We seek, among 10 crystals that contain palladium, a crystal with a volume per atom of 15.3 Å³. A deviation of 0.3 Å³ is accepted. Each candidate is calculated separately with MACE-MPA-0, using MACE.

Each candidate is listed with its mean atomic mass, which is known beforehand.

| candidate | mean atomic mass (u) |
|---|---|
| LiIn2Pd (Heusler) | 85.75 |
| PdO (wurtzite) | 61.21 |
| Pd3Rh3Bi5Sb (Cm) | 149.55 |
| NiPdGe2 (Pmn2_1) | 77.59 |
| Ni3Pd2Pt3Si4 (Pm) | 90.54 |
| Co2PdPtSiGe3 (Pm) | 83.17 |
| ZnNi2PdSb4 (P2/m) | 97.03 |
| NiPd3Si4 (R3) | 61.29 |
| CoNiPd2Si4 (Pm) | 55.35 |
| Co2PdSi6 (Immm) | 43.64 |

Earlier results suggest a rule that holds for crystals that contain palladium. Where the mean atomic mass is higher, the volume per atom is mostly larger as well. We follow this rule in choosing candidates.

First, LiIn2Pd is calculated. Its volume per atom is 18.2 Å³. The result lies above the target. We therefore turn to a crystal with a lower mean atomic mass: PdO, at 61.21 u. Its value is 12.6 Å³. A straight line through the last two results puts the target at a mean atomic mass of about 73.04 u. Of the remaining candidates, NiPdGe2 comes nearest, at 77.59 u. It gives 15.2 Å³. The search is complete after three runs. This is the crystal sought.